# Finding a crystal with a set estimated Vickers hardness among crystals of three elements

Runs with r2SCAN in the unnamed code are used to find a crystal with an estimated Vickers hardness of 6.50 GPa, within 0.60 GPa. There are 10 crystals of three elements to choose from, and they are calculated one at a time. The table shows the bulk modulus for each candidate. These values were obtained in earlier calculations.

| candidate | structure | bulk modulus (GPa) |
|---|---|---|
| InAlSb2 | I-42d | 49.6 |
| GaIn2As3 | P3m1 | 60.6 |
| AlB2Sb3 | C222_1 | 80.8 |
| AlIn5N6 | P31m | 150.7 |
| B6PN5 | Cm | 317.1 |
| Ga3As2P | P3m1 | 77.2 |
| In3Sb2P | I-4m2 | 48.7 |
| Al2GaN3 | Cmc2_1 | 206.5 |
| Ga2AsP | P-4m2 | 79.9 |
| Ga2InAs3 | P6_3mc | 65.3 |

Among crystals of three elements, a higher bulk modulus mostly goes with a higher estimated Vickers hardness. The search uses this to pick candidates.

A first calculation for Al2GaN3 yields an estimated Vickers hardness of 19.00 GPa.

This result is too high. A crystal with a lower bulk modulus is therefore next. This is AlIn5N6, with a bulk modulus of 150.7 GPa. It gives 9.94 GPa.

The value is above the target. The next candidate should have a lower bulk modulus. Ga2AsP has 79.9 GPa, and it gives 7.94 GPa.

The result is too high. So the search turns to a lower bulk modulus. The choice is Ga3As2P, at 77.2 GPa. Its result is 7.68 GPa.

This is above the target. The next crystal is Ga2InAs3, whose bulk modulus of 65.3 GPa is lower. It gives 5.79 GPa.

The bulk modulus of the wanted crystal is expected between 65.3 GPa and 77.2 GPa. This follows from the results so far and the rule used in the search. No untried candidate falls between these values. The search closes after five runs. The nearest result is that of Ga2InAs3, at 5.79 GPa.